We searched for the strain along [11-20] under uniaxial stress that gave La2O3 (P-3m1) a volume per atom of 16.14 Å³, within 0.01 Å³. The calculations used PBEsol in SIESTA. The answer had to come from runs at -2, -1, 0, +1 and +2 %. Those were the only settings allowed.

A first run at +1 % came out at 16.10 Å³.

We had a value that was too low. The physics was clear: stretching a crystal usually gives it more volume. So +2 % came next. Its result was 16.14 Å³. That fell within the tolerance. No further run was needed.